Calculations with SevenNet-0+D3(BJ) in SevenNet 0.13.0, made for one candidate at a time, are to find which of 12 point defects in crystals that contain chlorine has a change in volume per atom of 0.91 %, within 0.10 %.

Earlier calculations give the distance to the site's neighbours of each candidate, as listed below.

```
candidate,crystal structure,defect,mean distance to neighbours (Å)
SbI3Cl8,P-1,"O-doped, cell of 36 atoms",1.8302
TiAsCl,P3m1,"11.1% S, −1% biaxial strain in the (0001) plane",2.4175
MgZnCl4,P-4m2,"Li-doped, cell of 24 atoms",2.3428
RbNiCl3,P6_3/mmc,"Li-doped, cell of 30 atoms",2.5273
Bi2BrClO2,Imma,"Pb-doped, cell of 24 atoms",2.5052
CdCl2,R-3m,8.33% Sb,2.7066
K4BrCl3,R-3m,"S-doped, cell of 32 atoms",3.1439
MgCl2,R-3m,"3.12% Se, +2% biaxial strain in the (0001) plane",2.6416
LiNbCl6,R-3,"W-doped, cell of 32 atoms",2.3279
Cs3P2Cl9,P-3m1,"As-doped, cell of 28 atoms",2.4576
CsCl,rock salt,"Te-doped, cell of 32 atoms",3.5802
CsMgCl3,P6_3/mmc,"S-doped, cell of 30 atoms",2.5053
```

Previous results for point defects in crystals that contain chlorine show distance to the site's neighbours and change in volume per atom rising mostly together, those with a larger distance to the site's neighbours having a larger change in volume per atom. This guides the selection. The search starts with W-doped LiNbCl6, which gives -1.34 %. To raise the value, a crystal with a larger distance to the site's neighbours is needed. CdCl2 with 8.33% Sb, with 2.7066 Å, gives 0.87 %. The result agrees with 0.91 % within the tolerance, which identifies this crystal as the one sought.